Among 12 crystals that contain tellurium, one with a minimum direct gap of 0.585 eV within 0.060 eV is sought. HSE06@PBE calculations in GPAW, one candidate at a time. Before these calculations, all structures were relaxed with PBE+D3(BJ). Mean atomic mass, already known, for each candidate:

```
candidate    structure  mean atomic mass (u)
MgTe         rock salt                  76.0
GaInTe2            R3m                 109.9
Mo4TeSe6S           Pm                  84.8
W4Te3Se5            Cm                 126.1
Ga5In3TeSe7         Cm                  85.8
Al6TeSe2S3          Cm                  45.3
WMoTeSe3          C2/m                 107.4
WMoTeSe3        Pmc2_1                 107.4
In4TeSeS2           Cm                  91.2
TeSe5               C2                  87.1
As2Te3            C2/m                 106.5
Mo4Te3S5            Pm                  77.2
```

The search is guided by earlier results for crystals that contain tellurium: where the mean atomic mass is higher, the minimum direct gap is mostly smaller.

First candidate: Mo4Te3S5, 1.491 eV. Above the target, so a higher mean atomic mass is tried next. As2Te3, at 106.5 u, gives 0.803 eV. The last two results, joined linearly, point to a mean atomic mass of about 115.8 u. Of those left, GaInTe2 is closest (109.9 u). Result 0.585 eV. Match found after three runs: this crystal meets 0.585 eV within tolerance.